Target: an electron affinity of 3.935 eV for CaZnCl4 (single layer), within 0.008 eV. The setting to vary is the biaxial strain in its plane. All runs use PBE in Quantum ESPRESSO 7.5. Only 0, +0.75, +1.5 and +3 % can be used. Other settings are not available for runs.

A first calculation at 0 % gives 3.871 eV.

The first run used the setting at one end of the range. Its value was too low. Only settings on one side remain. The next run uses +1.5 %. It gives 3.950 eV.

The target lies between the results at 0 % and +1.5 %. The next run is at +0.75 %, between them. It gives 3.910 eV.

The target, 3.935 eV, sits between two neighbouring settings. These are +0.75 % and +1.5 %. Each result is outside the tolerance. +1.5 % gives the nearer value, 3.950 eV. Interpolating between them gives roughly +1.22 %.